The task is to find which of 14 films with (110) faces has an ionisation energy of 2.41 eV, within 0.10 eV. The ionisation energy is calculated for one candidate at a time, with HSE06@PBE in GPAW. The geometries were taken from an earlier relaxation with PBEsol, a method different from the one used here. The following table gives the band gap of every candidate, as found in earlier calculations.

```
candidate       crystal structure                     film  band gap (eV)
ZrSnS4(110)                     –    8 Å, S at the surface          1.857
TlI(110)                        –  15 Å, Tl at the surface          2.034
Cs3I2Br(110)               P4/mmm                   12.5 Å          4.590
AlAs(110)             zinc blende                   10.0 Å          1.377
BN(110)               zinc blende                   14.0 Å          3.977
KInS2(110)                  I-42d                    5.1 Å          3.804
Ga5Sb2As3(110)                  –  10 Å, Sb at the surface          0.904
K3Sb(110)                   Fm-3m                    5.9 Å          0.581
ZnSe2(110)                   Pa-3                    6.6 Å          1.634
GaN(110)              zinc blende                    7.9 Å          2.763
PbS(110)                rock salt                    4.2 Å          2.434
SnSiO4(110)                C222_1                    5.1 Å          4.415
ZnSe(110)             zinc blende                   15.9 Å          2.645
In5Bi2Sb3(110)                  –  12 Å, Bi at the surface          0.961
```

Within films with (110) faces, those with a larger band gap have in earlier results mostly shown a higher ionisation energy, so the band gap serves as a guide when choosing among the candidates. KInS2(110) is calculated first, and its ionisation energy is 5.87 eV. That is too high, so the next candidate should have a smaller band gap: Ga5Sb2As3(110), with 0.904 eV, which gives 4.77 eV. The result is too high, so we pick K3Sb(110), which has a smaller band gap of 0.581 eV. Its calculation gives 2.46 eV. This is the crystal we were looking for, so the search ends here after three runs.